Finding the biaxial strain in the (010) plane that gives SiGe (Cm) the density we want

To find the biaxial strain in the (010) plane at which the density of SiGe (Cm) comes to 4.02 g/cm³ (within 0.01 g/cm³), I did a series of Tersoff calculations with LAMMPS 22 Jul 2025. Keep in mind that the calculations can only be done at -1.6, -0.8, 0, +0.8 and +1.6 %.

First I tried 0 % and got 3.93 g/cm³. With the current value too low, and given that stretching a crystal usually lowers its density, the sensible next step was -1.6 %. It produced 4.02 g/cm³. Since that falls inside the tolerance, no further runs were needed. In total it took two runs.